We look for the pressure that gives SnPb3S4 (Cmmm) a lattice parameter b of 11.486 Å, within 0.020 Å, using LDA calculations in SIESTA 5.4.2. Runs can only be set up at the following settings: 0, 2, 4 and 6 GPa.

The first run, at 0 GPa, gives 11.689 Å. So far the result is too high, and it is known that pressure usually shortens the lattice parameters. The search therefore continues with 4 GPa and obtains 11.473 Å. That is close enough to 11.486 Å to lie within the tolerance, so the search stops after two runs.